Objective: find the strain along [1-100] under uniaxial stress at which the mean nearest-neighbour distance of CdS (wurtzite) reaches 2.5111 Å, within 0.0006 Å. Method: PBEsol calculations in GPAW 26.7.0. Only the settings -2.25, -1.5, -0.75 and 0 % can be run.

At 0 %, the first result is 2.5177 Å. The current value is too high. Since stretching a crystal usually moves its atoms apart, the next run uses -1.5 %. It gives 2.5124 Å. Correct direction, insufficient step. Next: -2.25 %. Result: 2.5095 Å. The results for the adjacent settings -2.25 % and -1.5 % enclose 2.5111 Å, yet each lies outside the tolerance. The closest result belongs to -1.5 % and amounts to 2.5124 Å. Joining the two results by a straight line gives an estimate of about -1.84 % for the target.